The aim is to find the strain along [0001] under uniaxial stress that brings the mean nearest-neighbour distance of AuSn (NiAs type) to 2.832 Å, to within 0.001 Å. Each run is a calculation with PET-MAD-S 1.6 in UPET. Calculations are available only at -1, -0.5, 0, +0.5 and +1 %.

Starting at -1 %, the result is 2.825 Å.

The value found up to this point is too low. Stretching a crystal usually moves its atoms apart, so the search moves to -0.5 %, where the result is 2.832 Å. The target is reached within the tolerance, and the search finishes here.